For TiN (rock salt), the biaxial strain in the (001) plane giving a volume per atom of 9.63 Å³ within 0.02 Å³ is located with MEAM calculations in LAMMPS. Results can be obtained at -0.75, 0, +0.75 and +1.5 % and at no intermediate or additional settings.

A first run is made at 0 %, giving 9.52 Å³. It is known that stretching a crystal usually gives it more volume. With the current value too low, +1.5 % was therefore chosen next, and 9.77 Å³ was obtained. A straight line through the last two runs reaches the target at about +0.66 %. The nearest available setting is +0.75 %, which gives 9.64 Å³. This is within the tolerance, and the search ends.